### Search over biaxial strain in the (001) plane for a target density in Cs2SnPbI6 (P4/m)

The following runs, performed with PBEsol in GPAW 26.7.0, seek the biaxial strain in the (001) plane that brings the density of Cs2SnPbI6 (P4/m) to 5.09 g/cm³, with a tolerance of 0.01 g/cm³. Calculations are available only at the following settings: -3, -2, -1 and 0 %.

The first run, at 0 %, gives 4.85 g/cm³. So far the result is too low. It is known that stretching a crystal usually lowers its density. The search therefore moves to −1 %, which yields 4.93 g/cm³. The straight line defined by the last two runs meets the target at approximately −3.0 %. The next run is therefore made at −3 %, the nearest available setting, giving 5.08 g/cm³. This value meets the target of 5.09 g/cm³ within the tolerance, which concludes the search.